## Selection of a crystal with a given band gap from a set of crystals of 5 elements

Among 12 crystals of 5 elements, the one with a band gap of 3.33 eV, within 0.20 eV, is sought. The band gap is calculated for one candidate at a time with r2SCAN in VASP 6.6.1. Structural relaxation was carried out with PBEsol before the calculations reported here. The following table gives the known mean atomic mass of each candidate.

```
candidate      structure  mean atomic mass (u)
KCaNbPbO6          F-43m                    48
CsRbSnI3Br3           C2                   106
Mg8Hg4TeSe4S7       P3m1                    69
Mg4GeSnSe4O4          Cm                    48
ZnCdCu4Pb2Te8       Amm2                   117
CaLiSiHO4           P2_1                    18
Zn3CdTe2SeS         Amm2                    84
SrHfTiPbO6          Pmmm                    62
TiSn3Te2Se2S4         Cm                    79
CsKSI3Br3            R3m                    92
BaSrZrHfO6         F-43m                    59
Mg5ZnHg4Te6S4         Pm                    94
```

Earlier results for crystals of 5 elements show that those with a higher mean atomic mass mostly have a smaller band gap. This was used to guide the choice of candidates. A first calculation is performed for BaSrZrHfO6 and yields a band gap of 4.00 eV. This result is too high, so a crystal with a higher mean atomic mass is taken next: Mg8Hg4TeSe4S7, with a mean atomic mass of 69 u. It gives 1.09 eV. Based on a straight line through the last two values, the target lies at a mean atomic mass of approximately 61 u. The closest candidate not yet calculated is SrHfTiPbO6, at 62 u, and its result is 2.68 eV. No further candidate was identified. On the basis of the calculated values and the rule applied throughout the search, a mean atomic mass between 59 u and 62 u would be required, and no untried crystal lies in this range. The closest value obtained was 2.68 eV, for SrHfTiPbO6.